You want to know what biaxial strain in the (100) plane brings the density of AlIn4P5 (Imm2) to 4.32 g/cm³, give or take 0.01 g/cm³. I find out with PBE in Quantum ESPRESSO. Keep in mind that the setup allows -2.4, -1.6, -0.8 and 0 % and nothing else.

My first run is at -0.8 %. It gives 4.28 g/cm³. So far the value comes out too low. I choose -1.6 % next because stretching a crystal usually lowers its density, and it gives 4.33 g/cm³.

That is within the tolerance, and the search stops here. Interpolating between the results, I estimate exactly 4.32 g/cm³ at about -1.440 %.